The aim here is to find the biaxial strain in the (001) plane at which the elastic constant C13 of GaAlN2 (P-4m2) reaches 151.6 GPa, within 0.4 GPa. Calculations with PBEsol in Quantum ESPRESSO provide the answer. Because runs can only be performed at -1, -0.5, 0, +0.5 and +1 %, the question comes down to choosing among these settings.

The first run, at 0 %, gives 153.7 GPa. Too high, then. With just one result there is no telling which way to turn, so the search tries -0.5 % next and obtains 155.8 GPa. Fitting a straight line to the last two points puts the target near +0.50 %. At +0.5 %, the nearest setting available, the result is 151.7 GPa. At +0.5 %, with 151.7 GPa, the target is reached after three runs.